## Minimum direct gap among crystals that contain copper

Which of 17 crystals that contain copper has a minimum direct gap of 1.711 eV, within 0.080 eV? The minimum direct gap is calculated with PBEsol+U in VASP, one candidate at a time.

For each candidate, the mean nearest-neighbour distance from earlier calculations is given in the table.

```
candidate            mean nearest-neighbour distance (Å)
AlCuO2 (P6_3/mmc)                                   1.86
AlInCu2O4 (C2/m)                                    1.87
NaCuO2 (C2/m)                                       1.95
AlGaCu2O4 (C2/m)                                    1.86
GaCuSe2 (I-42d)                                     2.40
LaCu2BiSe2O2 (P4mm)                                 2.40
CuI (zinc blende)                                   2.58
InCuO2 (P6_3/mmc)                                   1.91
VCu3Te4 (P-43m)                                     2.54
HfZnCu2S4 (I-42m)                                   2.30
Cu2ZnSnSe4 (I-4)                                    2.42
VCu3Se4 (P-43m)                                     2.36
CuCl (wurtzite)                                     2.29
LiCuO2 (C2/m)                                       1.88
AlGaCu2Te4 (I-4)                                    2.57
GaCuO2 (P6_3/mmc)                                   1.87
ZnCu2SiSe2S2 (C2)                                   2.24
```

The choice is guided by earlier results for crystals that contain copper, in which a larger mean nearest-neighbour distance mostly coincides with a smaller minimum direct gap.

1. A first calculation for LaCu2BiSe2O2 gives 0.305 eV.
2. Below the target, the search moves to a smaller mean nearest-neighbour distance and takes LiCuO2 (1.88 Å). This gives 1.117 eV.
3. Being below the target, this calls for a smaller mean nearest-neighbour distance. AlCuO2, at 1.86 Å, gives 3.299 eV.
4. The result exceeds the target. The next candidate therefore has a larger mean nearest-neighbour distance: AlInCu2O4 (1.87 Å), which gives 1.728 eV.

This result lies within the tolerance, so this crystal is the one looked for.